Using VASP 6.6.1 with rev-vdW-DF2, we determined which pressure brings the band gap of AlBAsN (R3m) to 0.217 eV, allowing a deviation of 0.005 eV. Runs are available at 0, 2, 4 and 6 GPa and at no other settings.

We began at 4 GPa, which yields 0.251 eV.

The value exceeds the target. To establish the direction of change, we ran a second calculation at 6 GPa, which yields 0.220 eV.

With the target of 0.217 eV now matched within the tolerance, the search ends after two runs.